At what pressure does the lattice parameter c of CaTi2PbO6 (P4/mmm) come to 3.895 Å, give or take 0.003 Å? This search answers the question with PBEsol+U calculations run in SIESTA. Runs are available at 0, 2, 4 and 8 GPa and at no other settings.

A first calculation at 0 GPa returns 3.907 Å. The value obtained so far is too high. Since pressure usually shortens the lattice parameters, the next run uses 2 GPa, which gives 3.893 Å. This is within the tolerance, so the search is complete.